Searching films that contain gold for a target maximum atomic spin moment

Target: a maximum atomic spin moment of 0.72 μB, within 0.10 μB. Candidates: 9 films that contain gold. Method: PBEsol in VASP, one crystal per run.

Previous calculations provide the density of states near the Fermi level for every candidate:

```
candidate          crystal structure                     film  DOS within 0.2 eV of the Fermi level (states/eV per atom)
BaMnAu2(110)                  P4/mmm                    7.3 Å                                                       0.65
Mn3AuPd2(010)                   Cmmm                    6.0 Å                                                       0.60
NiAu3Pd2(11-20)                    –   8 Å, Ni at the surface                                                       0.86
Fe2CoAu(110)                    Pmmm                    6.4 Å                                                       1.16
Ti3Au4Hg2(001)                     –  13 Å, Hg at the surface                                                       0.72
Ni2AgAu(110)                       –   8 Å, Au at the surface                                                       1.42
Cr2Ag3AuO4(10-10)                  –  10 Å, Au at the surface                                                       0.30
Mn2AlAu(110)                    Pmmm                    9.0 Å                                                       0.84
CoAu(111)                          –   8 Å, Au at the surface                                                       0.42
```

We rely on a trend seen earlier for films that contain gold: where the density of states near the Fermi level is higher, the maximum atomic spin moment is mostly smaller. This helps decide which candidate comes next. First up is BaMnAu2(110), with a calculated maximum atomic spin moment of 4.04 μB. Since the value is too high, the next choice is Fe2CoAu(110), whose density of states near the Fermi level of 1.16 states/eV per atom is higher. It yields 2.77 μB. To bring the value down toward the target, we try a higher density of states near the Fermi level. Ni2AgAu(110), at 1.42 states/eV per atom, gives 0.46 μB. Where this leaves us: the wanted crystal should have a density of states near the Fermi level no lower than 1.16 states/eV per atom and no higher than 1.42 states/eV per atom. No candidate left untried meets that condition, so the search is closed after three runs. The best result was 0.46 μB, obtained for Ni2AgAu(110).